We want to find, among 12 crystals that contain tantalum, one whose density is 14.271 g/cm³ to within 0.300 g/cm³. Each candidate is calculated in turn with PBEsol in VASP 6.6.1.

Each candidate's mean atomic mass is known in advance, as shown in the following table.

| candidate | mean atomic mass (u) |
|---|---|
| HfTiTaRuO8 (P-1) | 53.0 |
| TaNbFe2O8 (Imm2) | 42.8 |
| HfTa (C2/m) | 179.7 |
| HfTaAlC (P-6m2) | 99.6 |
| TiTa2Al9 (Fmmm) | 54.4 |
| Ta6Co7 (R-3m) | 115.2 |
| TiTaPb2O6 (I4/m) | 73.9 |
| Ti2TaW3 (P3m1) | 138.0 |
| TaNbZnO6 (P4_2nm) | 48.4 |
| TaSiGe (I4mm) | 93.9 |
| TaNb2P3 (P-6m2) | 76.6 |
| LaTaSn2O6 (R-3) | 65.3 |

Earlier results for crystals that contain tantalum show that those with a higher mean atomic mass mostly have a higher density, and this guides which candidate to try next.

The search begins with TiTaPb2O6, at 9.710 g/cm³. Below target. A candidate with a higher mean atomic mass is taken: Ti2TaW3, mean atomic mass = 138.0 u, giving 14.338 g/cm³. With this result the search is complete, as this crystal is the one we set out to find.